Which biaxial strain in the (0001) plane brings the volume per atom of BaZnO2 (P3_121) to 17.181 Å³, give or take 0.020 Å³? Runs with rigid-ion Morse in LAMMPS settle it. The available runs cover -0.75, 0, +0.75 and +1.5 % and nothing in between.

At 0 %, the first calculation yields 17.075 Å³.
It is known that stretching a crystal usually gives it more volume. With the current value too low, the search moves to +0.75 % and obtains 17.177 Å³.
This result falls inside the tolerance, and the search stops here.